We search 14 crystals that contain silicon for one with an elastic constant C33 of 286 GPa, within 20 GPa. Each candidate is calculated separately with PET-OMAD-S in UPET 0.3.1. For each candidate, the volume per atom is known from earlier calculations:

```json
[
  {"candidate": "Ti3SiS8 (R-3m)", "volume per atom (Å³)": 18.4},
  {"candidate": "Y3Si2Cl (P-3m1)", "volume per atom (Å³)": 23.7},
  {"candidate": "Ga2CuSiN4 (P-6m2)", "volume per atom (Å³)": 10.3},
  {"candidate": "SiSn2C5 (R3m)", "volume per atom (Å³)": 12.2},
  {"candidate": "Co3PdSi4 (R3)", "volume per atom (Å³)": 11.3},
  {"candidate": "TaNbSiC (R3m)", "volume per atom (Å³)": 13.8},
  {"candidate": "Co3PtSi4 (R3)", "volume per atom (Å³)": 11.4},
  {"candidate": "LaSiGe (P6_3/mmc)", "volume per atom (Å³)": 22.0},
  {"candidate": "Si7SnC8 (P3m1)", "volume per atom (Å³)": 11.0},
  {"candidate": "SiSnPb2 (P3m1)", "volume per atom (Å³)": 33.7},
  {"candidate": "WSi3C4 (P3m1)", "volume per atom (Å³)": 10.9},
  {"candidate": "SiGe (wurtzite)", "volume per atom (Å³)": 21.2},
  {"candidate": "Si4Ge3Sn2C3 (P3m1)", "volume per atom (Å³)": 17.3},
  {"candidate": "VWSi4 (P4/mmm)", "volume per atom (Å³)": 13.0}
]
```

Among crystals that contain silicon, volume per atom and elastic constant C33 mostly move in opposite directions: a larger volume per atom tends to mean a lower elastic constant C33. This guides our choice.

First candidate: VWSi4, with 455 GPa. The value is above the target. We move to a larger volume per atom and try SiGe (21.2 Å³), which gives 167 GPa. From the last two results, a straight line gives about 17.8 Å³ for the volume per atom. We take Si4Ge3Sn2C3 (17.3 Å³) and get 233 GPa. A straight line through the last two results puts the target at a volume per atom of about 14.2 Å³. Of the remaining crystals, TaNbSiC comes nearest (13.8 Å³). It gives 293 GPa. The result meets the target of 286 GPa, so this is our crystal.